## Selecting from crystals of space group P3m1 by minimum direct gap

To find a crystal among 11 crystals of space group P3m1 with a minimum direct gap of 2.45 eV, within 0.08 eV, the candidates were calculated one by one with r2SCAN, using GPAW. Relaxation of the crystal structures had been carried out beforehand with PBE. The following table lists the known mean atomic mass of each candidate.

| candidate | mean atomic mass (u) |
|---|---|
| In2AsP | 83.9 |
| AlGaBN3 | 24.9 |
| AlGa5As2P4 | 54.1 |
| AlInBN3 | 32.4 |
| Al2AsP | 40.0 |
| MgCdS2 | 50.2 |
| YScInN3 | 48.5 |
| Ga2AsP | 61.3 |
| CuAgCl2 | 60.6 |
| Zn3Cd5SeS7 | 66.3 |
| AlGaInN3 | 42.3 |

For crystals of space group P3m1, a higher mean atomic mass had mostly coincided with a smaller minimum direct gap in earlier results, so candidates were selected with this in mind.

1. The first candidate was AlGaBN3, whose minimum direct gap came out as 3.77 eV.
2. This was too high, so a crystal with a higher mean atomic mass was tried next: YScInN3, with a mean atomic mass of 48.5 u. It gave 2.46 eV.

The search therefore ended with this crystal, which came within the tolerance of the target.